This search concerns 11 magnesium vacancies, of which one with a defect formation energy within 0.30 eV of 8.09 eV is to be found. Each candidate is evaluated separately in UPET with PET-OMat-S.

Values of outward shift of the neighbours from earlier calculations are given for all candidates in the following table.

```
candidate     crystal structure                                       defect  mean outward shift of neighbours (Å)
MgSc                       R-3m                 Mg vacancy, cell of 31 atoms                                   0.0
BaMg2                  P6_3/mmc  Mg vacancy (12-fold site), cell of 35 atoms                                   0.0
Mg4Si2GeSnN8                 P1   Mg vacancy (site 2 of 4), cell of 31 atoms                                   0.1
Li3Mg2                     C2/m                 Mg vacancy, cell of 34 atoms                                  −0.1
Mg2Zn3Te4Se                 R3m  Mg vacancy (next to 4 Te), cell of 29 atoms                                  −0.3
MgZnO2                     P3m1   Mg vacancy (site 1 of 3), cell of 35 atoms                                   0.3
MgNi3C                    Pm-3m                 Mg vacancy, cell of 34 atoms                                   0.0
MgZnCd2S4                  P3m1                 Mg vacancy, cell of 31 atoms                                   0.1
CaMgAsBr                   Pmm2                 Mg vacancy, cell of 31 atoms                                   0.3
Mg3B2O6                    Pnnm   Mg vacancy (site 1 of 2), cell of 43 atoms                                   0.1
LaMgGa                    P-62m                 Mg vacancy, cell of 26 atoms                                   0.0
```

In earlier results for magnesium vacancies, the outward shift of the neighbours and the defect formation energy mostly rise together: a larger outward shift of the neighbours goes with a higher defect formation energy. This trend is used in selecting the next candidate.

The Mg vacancy in Mg2Zn3Te4Se was calculated first and yielded 3.02 eV. Being below the target, the result points to a larger outward shift of the neighbours. For the Mg vacancy in MgSc (outward shift of the neighbours 0.0 Å), the calculation gave 1.39 eV. The result for the Mg vacancy in MgSc moved away from the target, contrary to the rule of thumb, so the outward shift of the neighbours is evidently not the only factor. The search continues. As the last result is too low, the Mg vacancy in MgZnO2, with a larger outward shift of the neighbours (0.3 Å), was calculated next and gave 8.03 eV. This crystal reproduces 8.09 eV within the tolerance and is therefore the one that was looked for.